Among 14 crystals that contain lanthanum, I looked for a maximum zone-centre phonon frequency without LO shift of 806 cm⁻¹ to within 30 cm⁻¹, calculating one candidate at a time with PBE in VASP.

Earlier calculations already give the mean nearest-neighbour distance of each candidate, and I have collected them in the table below.

| candidate | structure | mean nearest-neighbour distance (Å) |
|---|---|---|
| LaMgAg2 | Heusler | 3.1458 |
| LaBi3 | Cu3Au type | 3.5510 |
| LaIrPb3 | I4mm | 2.8506 |
| Li3La | Fm-3m | 3.2342 |
| LaRu3Si2 | P6/mmm | 2.5806 |
| LaTaGe2O8 | I-4m2 | 1.8760 |
| NaLaSn2O6 | Fm-3m | 2.2051 |
| La3Al | Cu3Au type | 3.5248 |
| CaLa2TiO6 | R-3 | 2.0955 |
| La2TiSnO6 | R-3 | 2.1162 |
| LaCuO2 | R-3m | 1.9794 |
| LaSb | rock salt | 3.2728 |
| LaCuSO | P4/nmm | 2.3935 |
| LaLuAl2O6 | I-42m | 2.0020 |

To pick the next candidate, I leaned on a pattern seen in earlier results for crystals that contain lanthanum: where the mean nearest-neighbour distance is larger, the maximum zone-centre phonon frequency without LO shift is mostly lower.

1. The search opens with La3Al, whose maximum zone-centre phonon frequency without LO shift turns out to be 141 cm⁻¹.
2. The value is too low, so the next candidate has a smaller mean nearest-neighbour distance: LaLuAl2O6, at 2.0020 Å, giving 742 cm⁻¹.
3. The result is below the target, so I picked LaTaGe2O8, whose mean nearest-neighbour distance is smaller at 1.8760 Å. It gives 835 cm⁻¹.

With this, the search is over: this crystal is the one I was after.